The number of layers is sought at which the minimum direct gap of MoS2 (R3m) reaches 1.759 eV, within 0.020 eV. This is answered by calculations with PBEsol in GPAW 26.7.0. For the structures, an earlier relaxation with PBE+D3(BJ) was used. Only the settings 1, 2, 3 and 5 layers are available for runs.

At 3 layers, a first value of 1.600 eV is obtained. This result is too low. To find the direction, a second run is needed. At 5 layers, it gives 1.436 eV. The direction was wrong. A run on the other side, at 2 layers, gives 1.681 eV. The target is approached but not reached. A run further on, at 1 layer, gives 1.767 eV. This is within the tolerance, and the search ends.